We determine the share of Ga replaced by Al at which the volume per atom of GaN (wurtzite) reaches 11.42 Å³ within 0.08 Å³, using PBE calculations in Quantum ESPRESSO. Calculations are available only at the following settings: 0, 16.7, 50, 83.3 and 100 %.

The first run, at 50 %, gives 11.21 Å³. The result is below the target. A single run does not indicate the direction, so 100 % is tested next, giving 10.64 Å³.

A straight line through the last two runs reaches the target at about 32 %. The nearest available setting, 16.7 %, gives 11.59 Å³. The search terminates with no qualifying setting. Between the neighbouring settings 16.7 % and 50 % the result crosses the target of 11.42 Å³, but both values miss it by more than the tolerance. 16.7 % comes closest with 11.59 Å³, and linear interpolation locates the target at roughly 32 %.